Candidates come from a set of 15 crystals that contain tin, and RPBE calculations in SIESTA give the band gap of each in turn until one reaches 3.66 eV, within 0.10 eV. A relaxation with PBEsol precedes these calculations and supplies the crystal structures. For all candidates, the mean atomic mass is available beforehand, as listed below.

```
candidate           mean atomic mass (u)
SnS2 (fluorite)                       61
KLaTiSnO6 (F-43m)                     44
Sc2ZnSnO6 (P-6m2)                     37
TiSnPb2O6 (P4mm)                      68
AgAuSn (I4/mmm)                      141
Sn3N4 (P6_3/m)                        59
ZrHfSn2O6 (P4/mmm)                    60
La2SnPbS6 (P2_1/c)                    80
Ni3CuAg2Sn2 (Pm)                      87
MnSnSbN (P3m1)                        77
Si3SnO8 (P3)                          28
Zn2SiSnO6 (R3)                        37
TiNi4SnO8 (F-43m)                     38
CdSnSbCl (Pmmn)                       97
SnSiO4 (I4_1/amd)                     35
```

For crystals that contain tin, earlier results indicate that the mean atomic mass and the band gap mostly move in opposite directions. The search therefore picks candidates by their mean atomic mass. First, we calculate Zn2SiSnO6 and obtain 2.57 eV. Since the value is too low, the next choice is Si3SnO8, with a lower mean atomic mass of 28 u. The calculation returns 3.61 eV. This crystal is the one the search looks for, so the search ends here.